For 10 crystals that contain cadmium, the aim was to find one with a volume per atom of 34.3 Å³, within 0.9 Å³. The volume per atom was obtained one candidate at a time, with MACE-MPA-0 in MACE.

Below, each candidate is given with its mean atomic mass, which was known in advance.

```
candidate     structure  mean atomic mass (u)
Li4MgCdO4          C2/m                 22.85
Ba2CdHgO4        P4/mmm                 81.46
MgCdHg2Te3S          Pm                119.09
CaCd5O6           P-62m                 58.18
CdO            wurtzite                 64.20
ZnCdPb10Te12       C2/m                157.54
Zn2CdHgS4          P3m1                 71.50
Sc2CdO4          spinel                 38.05
Li2Nb2CdO7       I4/mmm                 35.34
ZnCd2SnO4          P3m1                 59.11
```

In the search, use was made of earlier results for crystals that contain cadmium, which show that a larger volume per atom is mostly found together with a higher mean atomic mass.

The first candidate taken was CdO, and its volume per atom came out as 17.0 Å³. Too low a result was obtained, and the next candidate, ZnCdPb10Te12, was picked for its higher mean atomic mass of 157.54 u. Its result is 33.8 Å³. This agrees with the target of 34.3 Å³ within the tolerance, and the search was concluded with this crystal. In total, two runs were made.